Selection among crystals that contain fluorine by electronic permittivity

Calculations with r2SCAN in the unnamed plane-wave code, performed for one candidate at a time, were used to find which of 10 crystals that contain fluorine has an electronic permittivity of 2.66, within 0.10.

For each candidate, the table below lists the band gap from earlier calculations.

```
candidate           structure  band gap (eV)
InF3                     R-3c            5.1
La2HSe2F                P-6m2            2.2
PbF3                    Fm-3m            2.4
SrF2                 fluorite            7.6
BaZnF4                 Cmc2_1            5.4
Ba4ClF7                    Pm            6.7
CsCdF3       cubic perovskite            4.1
RbAsF6                    R-3            6.6
Sr2Cu2SeSF2              P4mm            1.9
CaClF                P6_3/mmc            6.2
```

Guided by earlier results for crystals that contain fluorine, candidates were chosen on the basis that a larger band gap mostly goes with a lower electronic permittivity among them.

We began with CsCdF3, whose electronic permittivity comes out as 2.51. With the value below the target, we turned to La2HSe2F, whose band gap is smaller at 2.2 eV, giving 6.46. Next, PbF3 was chosen for its larger band gap of 2.4 eV, since the previous value was too high. It yields 2.68. With this result within the tolerance, the crystal meets the target of 2.66, and no further candidates were examined.